To find which of 11 crystals that contain silicon came to a formation energy of -0.4013 eV/atom, within 0.1000 eV/atom, candidates were calculated singly in VASP 6.6.1 with r2SCAN+D4. The following table lists the volume per atom of every candidate, as obtained in earlier calculations.

```
candidate             volume per atom (Å³)
BaZnSi (P6_3/mmc)                    26.61
SiO2 (P6_222)                        13.64
Si2Te3S (Cm)                         33.51
Zn2Si (antifluorite)                 16.39
SiO2 (P3_121)                        12.42
SiTeS (Ima2)                         30.84
Si2SeS3 (P-3m1)                      19.19
LaZnSi (P6_3/mmc)                    22.31
Mg3ZnSi2 (Pn-3m)                     19.78
SiO2 (P4_12_12)                      13.73
ZnSiN2 (R3m)                         10.38
```

The search was guided by a trend seen earlier for crystals that contain silicon: where the volume per atom was larger, the formation energy was mostly higher as well.

For the first candidate, LaZnSi, the result was -0.7373 eV/atom. The value lay below the target, so BaZnSi, with a larger volume per atom (26.61 Å³), followed. It gave -0.4549 eV/atom. This was the crystal sought, and the search ended after two runs.